How the biaxial strain in the (100) plane can bring ZrSnSe4 (Imma) to a wanted density

To find out at which biaxial strain in the (100) plane the density of ZrSnSe4 (Imma) equals 5.21 g/cm³ to within 0.02 g/cm³, a series of MACE-MPA-0 calculations was run in MACE. Only the settings -1, 0, +1 and +2 % were available for the runs.

The first run, at +2 %, gives 5.00 g/cm³. Physics gives a clear hint here: stretching a crystal usually lowers its density. With the value too low, the next setting to try was +1 %, and it produced 5.08 g/cm³. According to a straight line through the last two points, the target lies at about -0.6 %. The nearest setting that can be used is -1 %, which gives 5.24 g/cm³. Because the target falls between the values at -1 % and +1 %, I ran the next calculation at 0 %, in between, and obtained 5.16 g/cm³. Neither -1 % nor 0 % meets the tolerance, although the target of 5.21 g/cm³ lies between their results and the two settings are neighbours. The closest result is 5.24 g/cm³, from -1 %. Drawing a straight line between both results gives about -0.6 % for the target.